A target change in volume per atom among silver-doped crystals

Using CP2K with LDA, the workflow calculates the change in volume per atom of 11 silver-doped crystals one by one until it finds a value of 3.08 %, within 0.20 %.

As a starting point, the workflow draws on earlier calculations of the distance to the site's neighbours, listed here for every candidate.

```
candidate  crystal structure                      defect  mean distance to neighbours (Å)
As2Te3                  R-3m  Ag-doped, cell of 35 atoms                             2.75
ZnTe                wurtzite  Ag-doped, cell of 36 atoms                             2.69
Mg2Ge           antifluorite  Ag-doped, cell of 24 atoms                             2.75
Al2CdSe4            I4_1/amd  Ag-doped, cell of 28 atoms                             2.54
GeSb2Te4                 R3m  Ag-doped, cell of 28 atoms                             2.82
CdSnP2                 I-42d  Ag-doped, cell of 32 atoms                             2.44
SnPbTeS                  R3m  Ag-doped, cell of 28 atoms                             2.88
Mg2Ti3O8              P6_3mc  Ag-doped, cell of 26 atoms                             2.10
KBi2             cubic Laves  Ag-doped, cell of 24 atoms                             3.10
CdZnS2                 P-4m2  Ag-doped, cell of 32 atoms                             2.45
Mg2InCuS4              I-42m  Ag-doped, cell of 32 atoms                             2.47
```

In earlier results for silver-doped crystals, crystals whose distance to the site's neighbours is larger mostly have a change in volume per atom that is smaller, which serves as a guide for the selection. The first calculation, for Ag-doped As2Te3, yields -2.75 %. The result falls short of the target, so the search moves to Ag-doped Mg2Ti3O8, whose distance to the site's neighbours of 2.10 Å is smaller. It gives 3.02 %. With this value the crystal meets the requirement, and no further candidates need to be calculated.